I want the strain along [11-20] under uniaxial stress at which the volume per atom of InN (wurtzite) reaches 15.352 Å³, within 0.007 Å³. I calculate it with PBEsol in Quantum ESPRESSO. The available settings are -2.4, -1.6, -0.8 and 0 %, and nothing in between.

The first run, at 0 %, gives 15.393 Å³.

So far the result is too high. I know that stretching a crystal usually gives it more volume. That points to -0.8 %, and there I got 15.349 Å³.

This is close enough to 15.352 Å³. The search ends after two runs.